Which of 8 crystals that contain phosphorus has a minimum direct gap of 2.2 eV, within 0.1 eV? The minimum direct gap is calculated with mBJ in VASP, one candidate at a time. All structures were first relaxed with PBE. The calculations here used those structures.

Each candidate is listed below with its known mean atomic mass.

```
candidate  structure  mean atomic mass (u)
NaPS3           C2/m                 30.03
AgPS3           C2/m                 47.00
Ag3PO4          C2/c                 52.32
AlGaBiP         Pmm2                 84.16
LiPS3           C2/m                 26.82
Li5HfP3         C2/c                 34.01
KPS3            C2/m                 33.25
Mg2ZnAsP        P3m1                 43.98
```

Among crystals that contain phosphorus, earlier results link a higher mean atomic mass to a smaller minimum direct gap in most cases. This guides the search. We start with KPS3. The calculated minimum direct gap is 2.9 eV. Since the result is too high, AgPS3 comes next. Its mean atomic mass of 47.00 u is higher. The calculation gives 2.2 eV. This crystal meets the target of 2.2 eV. No more candidates need testing.